To find the biaxial strain in the (010) plane that gives PtIrGe2 (Pmc2_1) a density of 13.929 g/cm³ (within 0.020 g/cm³), we ran a series of MACE-MPA-0 calculations in MACE 0.3.16. Only the settings -3.6, -2.4, -1.2 and 0 % can be used here, so any value in between has to be judged from these runs.

Run 1 is at -2.4 % and yields 13.827 g/cm³. The current value is too low, and stretching a crystal usually lowers its density. This points to -3.6 % as the next setting. The run gives 13.941 g/cm³. That result is close enough to the target, and the search ends.